### Elastic constant C12 as a selection criterion for crystals of space group Fm-3m that contain fluorine

This section describes a search among 13 crystals of space group Fm-3m that contain fluorine for an elastic constant C12 of 31.62 GPa, with a tolerance of 1.00 GPa. Calculations are performed with SevenNet-0 in SevenNet 0.13.0, one candidate at a time. The formation energy of each candidate, known from earlier calculations, is listed below.

```
candidate	formation energy (eV/atom)
Rb2SiF6	-3.1278
Rb2TeBrF6	-2.0838
Ag2SiF6	-2.1569
Cs2ScInF6	-3.0614
Na2LiAlF6	-3.1248
K2SiF6	-3.1273
Cs2SiF6	-3.1365
Rb2ScInF6	-3.0394
K2LiAlF6	-3.2006
TiSnF6	-2.9494
Cs2LiLaF6	-3.2891
KSbF6	-2.5439
K2TeBrF6	-2.0344
```

For crystals of space group Fm-3m that contain fluorine, it is known from earlier results that a higher formation energy is mostly accompanied by a lower elastic constant C12. This trend is used to select the next candidate.

As the first candidate, KSbF6 is calculated, and its elastic constant C12 comes out as 5.40 GPa. The last result falls short of the target. A candidate with a lower formation energy is therefore calculated: Cs2LiLaF6 (-3.2891 eV/atom), which yields 31.06 GPa. The target is thereby met within the tolerance, and this crystal is taken as the one looked for.